Goal: find, among 9 aluminium vacancies in crystals that contain oxygen, a crystal whose defect formation energy is within 0.1 eV of 10.9 eV. The defect formation energy of each candidate is calculated separately with SevenNet-l3i5 in SevenNet.

Values of outward shift of the neighbours from earlier calculations are available for all candidates and are shown in the following table.

| candidate | crystal structure | defect | mean outward shift of neighbours (Å) |
|---|---|---|---|
| Al2Ga2SiO8 | C2/m | Al vacancy, cell of 25 atoms | 0.172 |
| Al3GaO6 | R3 | Al vacancy (site 1 of 3), cell of 39 atoms | 0.149 |
| ScAlO3 | R32 | Al vacancy, cell of 39 atoms | 0.257 |
| NbAlO4 | Cmmm | Al vacancy, +2% biaxial strain in the (001) plane, cell of 23 atoms | 0.284 |
| Sc2AlInO6 | R3 | Al vacancy, cell of 39 atoms | 0.264 |
| TaAlO4 | C2/m | Al vacancy, cell of 35 atoms | 0.148 |
| AlInO3 | R3m | Al vacancy, cell of 34 atoms | 0.252 |
| ScAl2GaO6 | R3 | Al vacancy (site 1 of 2), cell of 39 atoms | 0.168 |
| Al4SiO8 | C2/m | Al vacancy (4-fold site), cell of 25 atoms | 0.144 |

Among aluminium vacancies in crystals that contain oxygen, a larger outward shift of the neighbours has mostly gone with a lower defect formation energy in earlier results, and the search uses this as a guide. The search begins with the Al vacancy in TaAlO4, which gives 12.0 eV. Too high. Next is the Al vacancy in Sc2AlInO6, whose outward shift of the neighbours is larger at 0.264 Å. Result: 10.6 eV. A linear estimate from the last two results points to an outward shift of the neighbours near 0.239 Å. The closest remaining candidate is the Al vacancy in AlInO3, at 0.252 Å, with 10.9 eV. With this result the crystal in question is found, after three runs.